The density of Ca3VAs2C (P-6m2) was to be brought to 3.516 g/cm³, within 0.007 g/cm³, by choosing the biaxial strain in the (0001) plane. Each run used MACE-MPA-0 in MACE. Runs were possible only at 0, +1, +2 and +3 %.

Run 1 was made at 0 % and gave 3.611 g/cm³. It is known that stretching a crystal usually lowers its density. Because the current value was too high, +1 % was chosen next. It gave 3.565 g/cm³. The last two results, joined by a straight line, pointed to about +2.1 %. The nearest setting was +2 %, which gave 3.520 g/cm³. This was within the tolerance, and the search for 3.516 g/cm³ ended after three runs.